For ZrInCu2 (Heusler), the pressure giving a shear modulus of 64.03 GPa within 0.60 GPa is located with PBEsol calculations in VASP. Results can be obtained at 0, 2, 4, 6 and 8 GPa and at no intermediate or additional settings.

A first run is made at 0 GPa, giving 55.75 GPa. A result below the target was obtained at the very first setting, which lay at one end of the range. Only one direction was therefore left open, and 4 GPa was run next, giving 61.57 GPa. Linear estimation from the last two runs gives about 5.7 GPa. The run is made at 6 GPa, the closest available, with the result 64.32 GPa. This result lies within the tolerance of the target value, so no further runs were made.